**A target formation energy among crystals that contain zirconium**

The aim is to find, among 12 crystals that contain zirconium, a crystal whose formation energy is -0.36 eV/atom within 0.03 eV/atom. We calculate one candidate after another, using PET-OMat-S in UPET 0.3.1. Earlier calculations provide the mean nearest-neighbour distance of every candidate. We collect them in the following table.

```
candidate,structure,mean nearest-neighbour distance (Å)
ZrNi6Si4,P-6m2,2.322
ZrInNiAu,P4mm,2.816
ZrCuAgS3,Cmcm,2.447
ZrCu,R-3m,2.823
Zr4Al2CN,P-31m,2.463
Zr2NCl,P-6m2,2.443
ZrNb3Si4,Pm,2.540
ScZr2Al,Heusler,3.014
Zr2TaCo2Si3,Cmc2_1,2.432
ZrHf4Ta5Si6,P3,2.661
Zr4As4C,I4/mmm,2.527
CaZrTe3,P6_3/mmc,3.079
```

Earlier results for crystals that contain zirconium show that those with a larger mean nearest-neighbour distance mostly have a higher formation energy, and we use this to guide the choice. Our first choice is ZrCuAgS3. Its formation energy is -0.80 eV/atom. To bring the result up, we choose ZrInNiAu, whose mean nearest-neighbour distance is larger at 2.816 Å. The calculation gives -0.35 eV/atom. The value agrees with the target within the tolerance, and the search is complete after two runs.